Selecting among crystals of three elements a crystal with a prescribed maximum zone-centre phonon frequency without LO shift

From 11 crystals of three elements, a crystal is to be identified whose maximum zone-centre phonon frequency without LO shift is 314 cm⁻¹, within 30 cm⁻¹. The maximum zone-centre phonon frequency without LO shift is obtained one candidate at a time from r2SCAN calculations in the unnamed code.

The mean nearest-neighbour distance of each candidate is known from earlier calculations and is listed below.

| candidate | mean nearest-neighbour distance (Å) |
|---|---|
| Al3GaSb4 (R3m) | 2.667 |
| PbSb2O6 (P-31m) | 2.061 |
| InCuPd2 (I4/mmm) | 2.737 |
| NaNbO3 (R3c) | 1.987 |
| In4BiSb3 (I4mm) | 2.995 |
| ZnCd3S4 (P3m1) | 2.463 |
| In2Si2O7 (C2/m) | 1.715 |
| LaVO4 (I4_1/amd) | 1.838 |
| CoSnO3 (R-3) | 2.039 |
| GaFe2Co (F-43m) | 2.480 |
| Al5Sb3As2 (Imm2) | 2.532 |

Among crystals of three elements, the maximum zone-centre phonon frequency without LO shift has in earlier results mostly fallen as the mean nearest-neighbour distance rises, and the search is guided accordingly.

The search begins with In2Si2O7. Its maximum zone-centre phonon frequency without LO shift is calculated to be 1154 cm⁻¹.

The value is too high. Taking InCuPd2 next, whose mean nearest-neighbour distance is 2.737 Å and thus larger, gives 200 cm⁻¹.

The last two results suggest, by a linear estimate, a mean nearest-neighbour distance of about 2.615 Å. Al3GaSb4 is closest among those left, at 2.667 Å. It yields 329 cm⁻¹.

This crystal therefore satisfies the condition, and the search ends after three runs.